The question addressed here is at which share of Sn replaced by Si the lattice parameter a of Ge5Sn3 (Amm2) reaches 4.3389 Å, within 0.0200 Å, and it is answered by PET-OMat-S calculations in UPET. Calculations are available only at 0, 33.3, 50, 83.3 and 100 %, so the answer can be given only in terms of these settings.

The search begins at 50 %, where the calculation yields 4.1558 Å. With the value too low and only one point available, it is unclear which way the setting should move, so a further run is made at 83.3 %, where the result is 4.0451 Å. The last step went the wrong way, so the next run is made on the other side, at 0 %, giving 4.3312 Å. This lies within the tolerance of the target, and the search therefore ends here.